Adjustment of share of Fe replaced by Co to reach a specified lattice parameter b for FeNi (C2)

A target lattice parameter b of 7.663 Å for FeNi (C2), within 0.006 Å, is approached by varying the share of Fe replaced by Co, with each run computed using r2SCAN in the unnamed plane-wave code. No settings other than 0, 5.56, 8.33 and 16.67 % were available for the calculations.

At 0 %, a value of 7.675 Å is obtained. The value from the first run at an extreme setting was found to be too high, which left settings on one side only. 5.56 % was taken next and gave 7.644 Å. No setting meets the tolerance. The neighbouring settings 0 % and 5.56 % give results either side of the target of 7.663 Å, but neither lies close enough. The nearer is 0 %, with 7.675 Å, and a straight line between the two results reaches 7.663 Å at about 2.2 %.